The aim was a mean nearest-neighbour distance of 2.578 Å for ZnCd2Cl6 (P-3m1), within 0.003 Å, by varying the strain along [11-20] under uniaxial stress. Calculations used PBE+D3(BJ) in Quantum ESPRESSO. Only 0, +1.5, +3 and +4.5 % are available as settings for the runs.

We started at 0 %. This gives 2.598 Å.
The result of the first run was too high. That run used a setting at the end of the range, so only one side was left to search. With +3 %, the value was 2.560 Å.
From a straight line through the last two results, the target lies at about +1.6 %. At +1.5 %, the closest setting, the value is 2.579 Å.
The search stops here, since the result matches 2.578 Å within the tolerance.